A crystal with a density of states near the Fermi level of 0.368 states/eV per atom, to within 0.006 states/eV per atom, is to be found among 8 crystals of space group I4mm that contain nitrogen. Each candidate is calculated in turn with LDA in Quantum ESPRESSO. The structures used here were obtained beforehand by relaxation with r2SCAN. For all candidates, the mean atomic mass is known beforehand. The values are listed below.

| candidate | mean atomic mass (u) |
|---|---|
| HfTiSnN3 | 65 |
| ZrCr2CN2 | 39 |
| Ti3NbMoN5 | 40 |
| HfTiNbN3 | 60 |
| ZrAlMoN3 | 43 |
| ZrTi3NbN5 | 40 |
| HfTi3NbN5 | 49 |
| ZrHfTiN3 | 60 |

In the earlier results for crystals of space group I4mm that contain nitrogen, the density of states near the Fermi level was mostly lower for crystals whose mean atomic mass is higher. This trend guided the order in which candidates were examined. HfTiSnN3 is calculated first. A density of states near the Fermi level of 0.359 states/eV per atom is obtained. The last value lies below the target. Moving to a lower mean atomic mass, HfTiNbN3 (60 u) is calculated, and 0.335 states/eV per atom is obtained. For HfTiNbN3, the value moves away from the target, which shows that the mean atomic mass is not the only factor. The search is continued nonetheless. Since the value is too low, a candidate with a lower mean atomic mass is chosen. HfTi3NbN5 (49 u) gives 0.372 states/eV per atom. The target of 0.368 states/eV per atom is matched within the tolerance by this crystal, and the search was closed after three runs.